The question is which of the 10 crystals that contain aluminium reaches a minimum direct gap of 2.929 eV within 0.090 eV. Each candidate gets its own calculation with LDA in SIESTA. The structures were not relaxed with the method used here. They were relaxed with PBE+D3(BJ) first. Known beforehand is the mean atomic mass of every candidate:

| candidate | structure | mean atomic mass (u) |
|---|---|---|
| ScAl2B3N6 | Amm2 | 18 |
| AlB4N5 | Fmm2 | 14 |
| Al2AsPO8 | P222 | 24 |
| Ga3AlN4 | Imm2 | 37 |
| AlGa2N3 | P-6m2 | 35 |
| ScAl2BN4 | Amm2 | 21 |
| Al2GaBN4 | Amm2 | 24 |
| AlBN2 | P-6m2 | 16 |
| AlGaIn2Se3S | P3m1 | 74 |
| ZnAl2SiO6 | P-3m1 | 24 |

Among crystals that contain aluminium, those with a higher mean atomic mass mostly have a smaller minimum direct gap. Earlier results show this. The search uses it. The first calculation, for Al2GaBN4, gives 2.232 eV. The value is too low. So the next pick is AlBN2, whose mean atomic mass is lower, at 16 u. It gives 2.267 eV. Since this falls short of the target, the search moves to a lower mean atomic mass. AlB4N5 has 14 u and gives 2.885 eV. This is the crystal that was sought. The search ends.